Locating the share of Sr replaced by Ca at which Sr3PbO (Pm-3m) attains a given bulk modulus

The share of Sr replaced by Ca at which the bulk modulus of Sr3PbO (Pm-3m) attains 57 GPa, within 1 GPa, was located by means of PBEsol calculations in GPAW. Runs are available at 0, 33.3, 66.7 and 100 % and at no other settings.

The search started at 0 %, where the value obtained was 47 GPa.

An extreme setting was used for the first run, and its value fell short of the target. The remaining candidates therefore all lay to one side of it. Moving to 33.3 % gave 49 GPa.

Since the step did not go far enough, the next point was taken beyond it, at 100 %, giving 57 GPa.

With this value inside the tolerance, the search was concluded.